**Search over pressure for a target maximum zone-centre phonon frequency without LO shift of CO2 (rutile)**

The question addressed is at which pressure the maximum zone-centre phonon frequency without LO shift of CO2 (rutile) reaches 2430.89 cm⁻¹, within 0.60 cm⁻¹. This is answered by HSE06+D3 calculations in VASP. Runs are possible at 0, 1, 2, 3 and 4 GPa and at no other settings.

A first run was made at 1 GPa, giving 2433.70 cm⁻¹. This value is too high, and from a single run the direction of the correction cannot be told, so a second run was made at 0 GPa. It gave 2431.29 cm⁻¹. This agrees with the target of 2430.89 cm⁻¹ within the tolerance. The search is therefore completed, after two runs.